To find a volume per atom of 13.888 Å³ within 0.600 Å³ among 11 crystals of four elements, candidates are calculated one at a time with PBEsol+D3(BJ) in SIESTA. The table gives the known mean atomic mass of each candidate.

| candidate | mean atomic mass (u) |
|---|---|
| Al3In2Sb2As3 (Cm) | 78 |
| CdCu2SnSe4 (I-4) | 84 |
| Cs2Tl2BrCl5 (I4mm) | 93 |
| ZnH2SO5 (P-1) | 20 |
| KLiBi2O6 (R3) | 56 |
| ZnCdAsI (P3m1) | 95 |
| SrAgSF (P4/nmm) | 62 |
| ZnHgAsI (P3m1) | 117 |
| NaAgAu2F8 (I422) | 56 |
| Zn3HgTe2Se2 (P3m1) | 101 |
| MgZnGe2As4 (I-4) | 67 |

Previous results for crystals of four elements link a higher mean atomic mass mostly to a larger volume per atom, and the choice is based on this. For the first candidate, Al3In2Sb2As3, the volume per atom is 27.004 Å³. The value exceeds the target, so ZnH2SO5, with a lower mean atomic mass of 20 u, comes next and gives 9.232 Å³. This is too low, so a crystal with a higher mean atomic mass follows: NaAgAu2F8 (56 u), which gives 13.714 Å³. This crystal matches the target of 13.888 Å³ within tolerance and is the one sought, found after three runs.